We look for a crystal with an electronic permittivity of 6.47, give or take 0.10, among 8 crystals that contain aluminium. Each candidate is calculated in turn with PBEsol in Quantum ESPRESSO 7.5. For each candidate, the minimum direct gap from earlier calculations is listed here.

```json
[
  {"candidate": "Al2O3", "structure": "R-3", "minimum direct gap (eV)": 5.839},
  {"candidate": "ScAl3N4", "structure": "Pm-3m", "minimum direct gap (eV)": 1.974},
  {"candidate": "Al4InN5", "structure": "R-3m", "minimum direct gap (eV)": 3.215},
  {"candidate": "ScAl5N6", "structure": "C2/m", "minimum direct gap (eV)": 3.185},
  {"candidate": "LiAlO2", "structure": "P4_12_12", "minimum direct gap (eV)": 4.640},
  {"candidate": "AlBO3", "structure": "R-3c", "minimum direct gap (eV)": 5.920},
  {"candidate": "AlN", "structure": "NiAs type", "minimum direct gap (eV)": 5.090},
  {"candidate": "AlBN2", "structure": "P-4m2", "minimum direct gap (eV)": 2.938}
]
```

In crystals that contain aluminium, as earlier results show, the electronic permittivity mostly decreases as the minimum direct gap becomes larger. This served as our guide in the search.

We start with LiAlO2, which gives 2.79. Too low, so we move to a smaller minimum direct gap. The candidate ScAl3N4 has 1.974 eV and gives 6.64. To bring the value down, we take AlBN2, which has a larger minimum direct gap (2.938 eV). This gives 4.81. The search is stopped at this point. Taken together, the results and the search rule place the minimum direct gap of the wanted crystal between 1.974 eV and 2.938 eV, with 6.47 as the aim. No untried candidate has a minimum direct gap inside that interval. The nearest value we obtained was 6.64, for ScAl3N4.